We search 12 crystals that contain nitrogen for a band gap of 2.2 eV, allowing 0.1 eV. The candidates are calculated one after another with G0W0@PBEsol, using VASP. These calculations use structures that had already been relaxed with HSE06.

Below, each candidate is listed with its mean atomic mass, which is known beforehand.

| candidate | structure | mean atomic mass (u) |
|---|---|---|
| Cu4SeC4S3N4 | R3m | 33 |
| YSc2InN4 | P2/m | 44 |
| Si3Sn3N8 | Imm2 | 39 |
| Si2GeSn3N8 | Cm | 43 |
| Cu2SeC2SN2 | Pm | 36 |
| YAl2InN4 | P2/m | 39 |
| CuCSN | R3m | 30 |
| Ge3Sn3N8 | Imm2 | 49 |
| Cu4Se3C4SN4 | R3m | 39 |
| CuSeCN | R3m | 42 |
| Sc5GaN6 | C2/m | 32 |
| YScAlInN4 | P2/m | 41 |

In crystals that contain nitrogen, as earlier results show, the band gap is mostly smaller where the mean atomic mass is higher. This points to which candidate to take.

We begin with Cu4SeC4S3N4. Its band gap comes out as 3.0 eV. The result is above the target. We therefore turn to a crystal with a higher mean atomic mass, namely YScAlInN4 (41 u), and obtain 2.4 eV. The linear estimate from the last two results is a mean atomic mass of about 44 u. Of the crystals left, YSc2InN4, at 44 u, is nearest, and it gives 1.6 eV. A straight line through the last two results puts the target at a mean atomic mass of about 42 u. Among the remaining candidates, CuSeCN comes nearest, with 42 u, and gives 2.7 eV. From a straight line through the two latest results, we expect the target near a mean atomic mass of 43 u. The nearest remaining candidate is Si2GeSn3N8, with 43 u, which gives 2.2 eV. This is the crystal we were looking for, so the search ends here.